The target is a mean nearest-neighbour distance of 2.647 Å for Ni4W (I4/m), with an accepted deviation of 0.010 Å. The required share of Ni replaced by Pt is found from a series of PET-OMat-S calculations in UPET 0.3.1. Calculations can be performed only at 0, 25, 50, 75 and 100 %.

The first run is made at 25 % and gives 2.558 Å. Because a single run gives no indication of how the setting should be changed to raise the value, a second run is performed at 0 %. The result is 2.535 Å. The value moved away from the target. The setting is therefore changed in the opposite direction, to 50 %, where 2.608 Å is obtained. A linear estimate places the target at about 77 %. Since 75 % is the nearest setting available, the next run is made there, with a result of 2.677 Å. No setting meets the tolerance. The target of 2.647 Å lies between the results for the neighbouring settings 50 % and 75 %, but neither result is close enough. The closest is 75 %, with 2.677 Å. A straight line between the two results reaches the target at about 64 %.